The aim is to find the biaxial strain in the (100) plane at which the mean nearest-neighbour distance of Ti3NbSi4 (Pmmm) reaches 2.603 Å, within 0.001 Å. Calculations with PBE in VASP are used to answer this. At settings other than -1.5, -0.75, 0, +0.75 and +1.5 %, no runs could be done.

The search begins at -0.75 %, and the result there is 2.599 Å.

Up to this point the value was too low. It is known that stretching a crystal usually moves its atoms apart, so the search moved to +0.75 % and obtained 2.603 Å.

This meets the target within the tolerance, which ended the search.